For SiO2 (P3_221), the pressure yielding a lattice parameter a of 4.61 Å to within 0.02 Å is sought. PET-OMat-S calculations with UPET are used for this purpose. No settings other than 0, 4, 8 and 12 GPa were available for the calculations.

A value of 5.01 Å results from the initial calculation at 0 GPa. The current value was too high. Given that pressure usually shortens the lattice parameters, a run at 4 GPa was carried out, and 4.85 Å was found. The change was in the correct direction yet insufficient. A run further along, at 8 GPa, yields 4.72 Å. From a straight line through the two most recent results, the target is expected at about 11.4 GPa. At 12 GPa, the nearest available setting, 4.62 Å is obtained. The tolerance is therefore satisfied, and the search was completed after four runs.